We want to find the biaxial strain in the (0001) plane at which LuYSe2F2 (R-3m) has an electronic permittivity of 5.460, give or take 0.010. The runs use PBE in the unnamed code. We can run the calculation at -1.6, -0.8, 0, +0.8 and +1.6 %, and at no other setting.

The search begins at 0 %, with a result of 5.589. Since the result is too high and the direction is not yet known, a second run follows at -0.8 %, giving 5.663. Drawing a straight line through the last two results, we expect the target at about +1.39 %. The nearest setting we can use is +1.6 %, and it gives 5.462. With this result inside the tolerance, the search is complete. It took three runs in total.